## Matching a prescribed formation energy within a set of crystals of space group Pm

Using VASP with PBEsol, formation energy is calculated candidate by candidate to find which of 10 crystals of space group Pm reaches -0.36 eV/atom within 0.09 eV/atom.

Previously calculated values of the volume per atom for all candidates are collected in the table that follows.

<table>
<tr><th>candidate</th><th>volume per atom (Å³)</th></tr>
<tr><td>Si2GeSnO8</td><td>9.280</td></tr>
<tr><td>MnFe2CoB4</td><td>7.780</td></tr>
<tr><td>AlGa2BP2N2</td><td>13.412</td></tr>
<tr><td>CoNi3Si2Ge2</td><td>12.360</td></tr>
<tr><td>AlGa2InSbP3</td><td>23.419</td></tr>
<tr><td>LaLuY2O6</td><td>13.760</td></tr>
<tr><td>Al7BSb4As4</td><td>24.792</td></tr>
<tr><td>TaSi3Ge2C2</td><td>15.358</td></tr>
<tr><td>ZrVW2Si4</td><td>14.475</td></tr>
<tr><td>Ti2CoNiPd2Si2</td><td>13.227</td></tr>
</table>

Among crystals of space group Pm, a larger volume per atom has mostly gone with a higher formation energy in earlier results. The choice of candidates follows this trend. We begin with Al7BSb4As4, obtaining -0.07 eV/atom. Since the value is too high, TaSi3Ge2C2 is tried next, having a smaller volume per atom of 15.358 Å³. It yields 0.25 eV/atom. The result for TaSi3Ge2C2 moved away from the target, against the rule of thumb, so volume per atom is not the only factor. The search continues. A smaller volume per atom is needed, and Ti2CoNiPd2Si2 (13.227 Å³) is calculated next, returning -0.48 eV/atom. The linear estimate for volume per atom is about 13.577 Å³. Of the remaining candidates, AlGa2BP2N2 (13.412 Å³) is nearest and returns -0.41 eV/atom. With this, the crystal sought is found after four runs.